Calculations with PBE in VASP 6.6.1 are used to find the biaxial strain in its plane at which the maximum zone-centre vibration frequency of CdO (single layer) equals 395.5 cm⁻¹ to within 5.0 cm⁻¹. Only the settings -2.4, -1.2, 0, +1.2 and +2.4 % were available for the runs.

With 0 % as the first setting, the result is 462.3 cm⁻¹. This is too high, and a single run does not show which way to go, so a second run is made at +1.2 %. It gives 429.4 cm⁻¹. Linear estimation from the last two runs gives about +2.4 %. Of the available settings, +2.4 % lies nearest, and it yields 395.6 cm⁻¹. With this value inside the tolerance, the search is complete after three runs.